Here, 12 crystals of space group I-42m are candidates, and the task is to find one whose shear modulus is 67.05 GPa, within 1.00 GPa. Shear modulus is calculated for each in turn with PET-MAD-S 1.6 in UPET 0.3.1.

For the candidates, earlier calculations provide the mean nearest-neighbour distance listed here.

| candidate | mean nearest-neighbour distance (Å) |
|---|---|
| ScAlIn2N4 | 2.001 |
| GaInTl2Se4 | 2.693 |
| BeAg2SnS4 | 2.276 |
| Cu2ZnSnS4 | 2.322 |
| ZnCu2GeS4 | 2.275 |
| Si2GeSn5 | 2.659 |
| Si7Pb | 2.398 |
| Cu2HgPbTe4 | 2.662 |
| AlGaIn2Sb4 | 2.718 |
| BeAg2PbS4 | 2.284 |
| Li2HgPbTe4 | 2.760 |
| BeAg2GeS4 | 2.255 |

Guiding the choice here is a trend from earlier results for crystals of space group I-42m, in which a larger mean nearest-neighbour distance mostly comes with a lower shear modulus.

1. Cu2ZnSnS4 is the first candidate. Its shear modulus is 29.00 GPa.
2. Too low. Next comes ScAlIn2N4, whose mean nearest-neighbour distance is smaller at 2.001 Å, and it gives 66.76 GPa.

The search is complete, since this crystal's result is within the tolerance.